**The biaxial strain in the (001) plane at which HfTiO4 (I-4m2) attains a chosen mean nearest-neighbour distance**

Using Quantum ESPRESSO with PBEsol, we looked for the biaxial strain in the (001) plane at which HfTiO4 (I-4m2) attains a mean nearest-neighbour distance of 1.970 Å, accepting results within 0.001 Å. Runs are available at -2.4, -1.6, -0.8 and 0 % and at no other settings.

The first run, at 0 %, gives 1.978 Å. The value so far is too high. Since stretching a crystal usually moves its atoms apart, the next run moved to −0.8 %, which gave 1.975 Å. From a straight line through the last pair of results, the target should be reached near −2.13 %. The nearest setting available to us is −2.4 %, and it yields 1.966 Å. A straight line through the last two runs reaches the target at about −1.69 %. The nearest available setting is −1.6 %, which gives 1.970 Å. This is close enough to 1.970 Å to satisfy the tolerance, and the search stops at this point.